How I picked one of the crystals that contain gallium for its elastic constant C11

Which of 11 crystals that contain gallium has an elastic constant C11 of 196 GPa, within 10 GPa? I worked through them one at a time with PET-OMat-S calculations in UPET. The table below lists the formation energy of every candidate, as known from earlier calculations.

| candidate | structure | formation energy (eV/atom) |
|---|---|---|
| AlGa4BN6 | P3m1 | -0.6030 |
| Al5GaSb3As3 | P3m1 | -0.2581 |
| AlGaBi2 | P3m1 | 0.0806 |
| GaIn3Sb4 | P-43m | -0.1098 |
| TaGaSi | P3_212 | -0.2638 |
| Ga2InAsP2 | I-4m2 | -0.3128 |
| Ga2Fe3Co3C | P4mm | -0.1126 |
| Ga2InAsN2 | P3m1 | -0.0915 |
| Sc2AlGa2N5 | R3m | -0.9987 |
| MnGa2 | P4/mmm | -0.1855 |
| Ga5BAs6 | P3m1 | -0.1710 |

For crystals that contain gallium, earlier results show that those with a higher formation energy mostly have a lower elastic constant C11, so I used that to guide the choice.

I started with Ga2InAsN2, which gives 147 GPa.

The value is too low, so Al5GaSb3As3 is tried next for its lower formation energy of -0.2581 eV/atom. It gives 101 GPa.

That result for Al5GaSb3As3 goes against the trend, so the formation energy alone doesn't decide it. I continued from this point. To bring the value up, AlGa4BN6 is chosen for its lower formation energy (-0.6030 eV/atom). Result: 200 GPa.

This crystal is the one I was searching for.